The aim here is to find the strain along [100] under uniaxial stress that gives TiTa2CrW2 (C2/m) a density of 14.33 g/cm³, within 0.01 g/cm³. All runs use PBEsol, in the unnamed plane-wave code. The available runs are limited to 0, +1.2, +2.4 and +3.6 %.

The search starts at +2.4 %. This gives 14.27 g/cm³. So far the value is too low. It is known that stretching a crystal usually lowers its density. The search therefore moves to 0 %, which gives 14.40 g/cm³. A linear estimate from the last two runs puts the target near +1.3 %. The closest available setting is +1.2 %, which gives 14.34 g/cm³. The result is close enough to the target. The search took three runs.